For 8 crystals that contain tin, the Debye temperature is calculated with PW91 in VASP 6.6.1, candidate by candidate, until one reaches 213.5 K within 10.0 K. The table below gives the known mean atomic mass for every candidate.

| candidate | structure | mean atomic mass (u) |
|---|---|---|
| SnPbTe2 | P4/mmm | 145 |
| SrSn2PbO6 | Fm-3m | 63 |
| Si7Ge8Sn | P-4m2 | 56 |
| TiNiSn | half-Heusler | 75 |
| Si6GeSn | R3m | 45 |
| GeSnO4 | Cmmm | 43 |
| SrCaSn2O6 | Fm-3m | 46 |
| SiSn2Pb | P-4m2 | 118 |

Among crystals that contain tin, a higher mean atomic mass mostly goes with a lower Debye temperature, according to earlier results. This guides the choice of candidates.

The first run, for Si7Ge8Sn, yields a Debye temperature of 410.4 K.

The result lies above the target. Next is SiSn2Pb, whose mean atomic mass of 118 u is higher, and the calculation gives 186.2 K.

The result lies below the target. Next is TiNiSn, whose mean atomic mass of 75 u is lower, and the calculation gives 389.9 K.

The search ends without a match. Based on the results so far and the rule that guided the search, the wanted crystal should have a mean atomic mass between 75 u and 118 u, but none of the untried candidates falls in this range. The closest result came from SiSn2Pb, with 186.2 K.